To find which of 16 crystals that contain mercury has a density of 6.427 g/cm³ within 0.100 g/cm³, we run SevenNet-0 calculations in SevenNet, one candidate at a time.

For guidance, the table below gives the known mean atomic mass of every candidate.

| candidate | mean atomic mass (u) |
|---|---|
| Cd3Hg2Te4Se (I-4m2) | 132.78 |
| Hg2TeSe (P4/mmm) | 151.94 |
| CdHgTeSe (R3m) | 129.89 |
| Zn6Hg2SeS7 (P3m1) | 68.55 |
| ZnIn4HgO8 (F-43m) | 60.95 |
| CuAgHgSnSe4 (Aem2) | 100.83 |
| Zr4Cu4HgGe (Cmmm) | 89.23 |
| Au2HgSiTe4 (I-42m) | 141.63 |
| Zn2CdHgS4 (P3m1) | 71.50 |
| HgPb2F6 (I4/mmm) | 81.00 |
| CaHgC2O6 (R-3) | 36.07 |
| HgTe (P6_3/mmc) | 164.09 |
| RbHgF3 (cubic perovskite) | 68.61 |
| Zn6CdHgSe8 (Cm) | 83.57 |
| ZnHgTeS (R3m) | 106.41 |
| Cd7HgSe8 (Cm) | 101.20 |

Looking at earlier results for crystals that contain mercury, a higher mean atomic mass usually comes with a higher density. The search makes use of this.

The search opens with Zn6Hg2SeS7, and its density is 5.122 g/cm³. The last result is too low, which points to a crystal with a higher mean atomic mass. For CuAgHgSnSe4, with 100.83 u, we get 6.075 g/cm³. From a linear estimate based on the last two results, the target lies at a mean atomic mass of about 112.75 u. Among those left, ZnHgTeS is nearest (106.41 u) and gives 6.264 g/cm³. The value falls short, so we move to CdHgTeSe, with a higher mean atomic mass of 129.89 u, and obtain 6.436 g/cm³. The result of 6.436 g/cm³ for CdHgTeSe is close enough to 6.427 g/cm³, so we stop here after four runs.